# Finding a desired Debye temperature among crystals that contain arsenic

Target: a Debye temperature of 234.36 K, within 6.00 K. Candidates: 10 crystals that contain arsenic. Method: PET-OMAD-S+D3(BJ) in UPET 0.3.1, one candidate per run. Known values of mean nearest-neighbour distance from earlier calculations:

```json
[
  {"candidate": "Al4As3P", "structure": "Amm2", "mean nearest-neighbour distance (Å)": 2.3944},
  {"candidate": "Ga3SbAsP", "structure": "Imm2", "mean nearest-neighbour distance (Å)": 2.4266},
  {"candidate": "InAs", "structure": "zinc blende", "mean nearest-neighbour distance (Å)": 2.6107},
  {"candidate": "Al2GaSb2As", "structure": "I-4m2", "mean nearest-neighbour distance (Å)": 2.5395},
  {"candidate": "B4As3N", "structure": "P-43m", "mean nearest-neighbour distance (Å)": 1.8186},
  {"candidate": "Sr2Ca2AsPBr2", "structure": "I4/mmm", "mean nearest-neighbour distance (Å)": 2.9504},
  {"candidate": "AlGaInSbAs2", "structure": "C2", "mean nearest-neighbour distance (Å)": 2.5059},
  {"candidate": "AsPTe2Se", "structure": "R3m", "mean nearest-neighbour distance (Å)": 2.7103},
  {"candidate": "Al2In2SbAs2P", "structure": "P1", "mean nearest-neighbour distance (Å)": 2.4606},
  {"candidate": "In2AsP", "structure": "P3m1", "mean nearest-neighbour distance (Å)": 2.5464}
]
```

In earlier results for crystals that contain arsenic, a lower Debye temperature mostly comes with a larger mean nearest-neighbour distance. Candidates are chosen with this in mind.

We start with Al4As3P. It gives 389.12 K. Since the value is too high, we try AsPTe2Se. Its mean nearest-neighbour distance of 2.7103 Å is larger. The result is 234.47 K. The tolerance is met. The search is complete after two runs.